We have 8 crystals with the antifluorite structure and want one with a maximum zone-centre phonon frequency without LO shift of 142.52 cm⁻¹, give or take 10.00 cm⁻¹. Each candidate gets its own PBE+D3(BJ) calculation in Quantum ESPRESSO 7.5.

Earlier calculations already give the mean nearest-neighbour distance of each candidate, listed below.

| candidate | mean nearest-neighbour distance (Å) |
|---|---|
| Rb2S | 3.337 |
| Mg2Pb | 2.945 |
| K2S | 3.175 |
| Li2O | 1.960 |
| Na2S | 2.792 |
| Li2S | 2.412 |
| Ag2S | 2.653 |
| Mg2Sn | 2.906 |

Earlier results for crystals with the antifluorite structure show that those with a larger mean nearest-neighbour distance mostly have a lower maximum zone-centre phonon frequency without LO shift. This trend guides the choice of candidates.

1. The search starts with K2S. Its maximum zone-centre phonon frequency without LO shift is 172.71 cm⁻¹.
2. That is too high, so we pick a crystal with a larger mean nearest-neighbour distance: Rb2S, with 3.337 Å. It gives 148.25 cm⁻¹.

This is the crystal the search is after, found after two runs.